# Screening crystals that contain sulfur by mean nearest-neighbour distance

The question here is which of 12 crystals that contain sulfur has a mean nearest-neighbour distance of 2.591 Å, within 0.030 Å. The mean nearest-neighbour distance is calculated one candidate at a time with PBE in CP2K 2026.2.

For every candidate, the mean atomic mass is already available, as shown below.

| candidate | structure | mean atomic mass (u) |
|---|---|---|
| Na2Ta2S5O | I4/mmm | 58 |
| WSO6 | P4mm | 39 |
| PdS2 | Pa-3 | 57 |
| CuBS2 | I-42d | 35 |
| Hg2SeS | P3m1 | 128 |
| CdS | rock salt | 72 |
| LuPb2AsS6 | P4/mmm | 86 |
| K3PSe2S2 | Fmm2 | 46 |
| Li3SeS2 | P4/mmm | 27 |
| BaSr7Zn4S12 | Pm | 58 |
| Nb4CS2N | P-3m1 | 58 |
| TiPbS3 | cubic perovskite | 70 |

Previous results for crystals that contain sulfur indicate that the mean nearest-neighbour distance is mostly larger where the mean atomic mass is higher. This relation guided the search.

1. Starting with WSO6, the mean nearest-neighbour distance comes out as 1.613 Å.
2. This is too low, so the next candidate has a higher mean atomic mass: Hg2SeS, with 128 u. It gives 2.636 Å.
3. The result lies above the target, so LuPb2AsS6 is tried next, as its mean atomic mass is lower (86 u). It gives 2.625 Å.
4. This is too high, so the next candidate has a lower mean atomic mass: CdS, with 72 u. It gives 2.758 Å.
5. The result for CdS does not follow the rule of thumb and lies further from the target. This means that other things besides the mean atomic mass play a part, and the search goes on. Since the result is above the target, a crystal with a lower mean atomic mass is chosen next. This is Na2Ta2S5O, whose mean atomic mass is 58 u, and it gives 2.450 Å.
6. Since the result is below the target, a crystal with a higher mean atomic mass is chosen next. This is TiPbS3, whose mean atomic mass is 70 u, and it gives 2.587 Å.

This matches the target of 2.591 Å within the tolerance, so the search among the crystals ends here.